Sought: the pressure at which the volume per atom of MoSe2 (2H-MoS2 type) reaches 17.03 Å³, within 0.10 Å³. This is answered by calculations with r2SCAN+rVV10 in the unnamed code. The available settings are limited to -1, 0, 0.9, 1.8, 2.1, 4.2, 4.5, 9, 15, 18, 22.5, 30, 45 and 60 GPa.

First, 4.5 GPa is tried, giving 19.11 Å³. The value so far is too high. Since pressure lowers the volume per atom, 60 GPa was run next. It gave 14.06 Å³. A straight line through the two latest results meets the target at about 27.36 GPa. The setting 30 GPa is taken as nearest and gives 15.87 Å³. A linear estimate from the last two runs puts the target near 10.77 GPa. The closest setting available is 9 GPa, which gives 18.21 Å³. The last two runs, joined by a straight line, point to about 19.59 GPa. At 18 GPa, the nearest available, 16.99 Å³ is obtained. The target is reached within the tolerance, and the search is stopped.